The question is at which shear strain between [001] and [110] the minimum direct gap of MgO (rock salt) reaches 5.45 eV, within 0.01 eV. Calculations with M11-L in VASP answer it. The geometries come from an earlier relaxation with r2SCAN, a separate method. Calculations are available only at 0, +1.5, +3 and +4.5 %.

The first run is at 0 %. It gives 5.64 eV.

With the starting setting at the edge of what is available and its result above the target, the search can only proceed in one direction. It moves to +3 %, where the calculation returns 5.52 eV.

A linear estimate from the last two runs puts the target near +4.7 %. The closest setting that can be used is +4.5 %. The run there gives 5.45 eV.

The result lies within the tolerance. The search took three runs in total.